Calculations with HSE06@PBE in GPAW are made, one candidate after another, to find which of 12 crystals that contain tellurium reaches a minimum direct gap of 3.71 eV within 0.09 eV. Structural relaxation preceded these calculations and was carried out with PBEsol. As a guide, the table below gives the mean atomic mass, which is known for every candidate:

| candidate | mean atomic mass (u) |
|---|---|
| ZnBeTe2 (P-4m2) | 82 |
| Sr3GeTe (P3m1) | 93 |
| Be3CdTe4 (P-43m) | 81 |
| Bi3SbTe3S3 (Cm) | 123 |
| Cs2Te (antifluorite) | 131 |
| Mg2Cd2Te3Se (Fmm2) | 92 |
| CsGaTe2 (C2/c) | 114 |
| Mg4TeSe3 (P-43m) | 58 |
| MgTe (rock salt) | 76 |
| SnPbTeS (R3m) | 121 |
| Ca2TeSe (R3m) | 72 |
| W2TeO9 (P-3m1) | 53 |

The selection is guided by a trend found earlier for crystals that contain tellurium: those with a higher mean atomic mass tend to have a smaller minimum direct gap. SnPbTeS is calculated first and gives 0.19 eV. A lower mean atomic mass is called for, as the last value was too low. For Mg4TeSe3, with a mean atomic mass of 58 u, the calculation gives 2.95 eV. Since the value is too low, W2TeO9 is calculated next, its mean atomic mass (53 u) being lower. The result is 3.69 eV. Since this result is within the tolerance, the crystal in question is the one looked for.